Adjusting biaxial strain in the (001) plane to reach a target strain normal to the plane in NaZnF3 (Pnma)

Calculations at the r2SCAN level in VASP 6.6.1 are used here to find at which biaxial strain in the (001) plane the strain normal to the plane of NaZnF3 (Pnma) equals -1.358 %, within 0.300 %. We can run the calculations at -3, -1.5, +1.5 and +3 %, and at no other settings.

Starting at -1.5 %, the calculation gives 1.544 %. So far the result is too high. It is known that a crystal that is stretched in a plane usually gets thinner across it. Following this, the search moves to +3 % and obtains -3.035 %.

From the last two runs, a straight line puts the target at about +1.4 %. Closest to that is +1.5 %, with a result of -1.398 %. With this result inside the tolerance, no further runs are needed.